Using HSE06@PBE in GPAW 26.7.0, I looked for the biaxial strain in the (0001) plane at which the minimum direct gap of InAlSb2 (R3m) equals 0.930 eV to within 0.008 eV. All structures were first relaxed with PBEsol, and the calculations start from those. The settings available to me were limited to -0.75, 0, +0.75 and +1.5 %.

At +0.75 %, the result is 1.016 eV. Since the value is too high and one run cannot show the direction, I added a run at 0 %. It gives 1.062 eV. A straight line through the last two runs reaches the target at about +2.15 %. The nearest setting available is +1.5 %, and it gives 0.932 eV. That is close enough to the target of 0.930 eV, so the search ends after three runs.

The following table collects each of the runs mentioned so far, from first to last.

| strain (%) | minimum direct gap (eV) |
|---|---|
| 0.75 | 1.016 |
| 0 | 1.062 |
| 1.5 | 0.932 |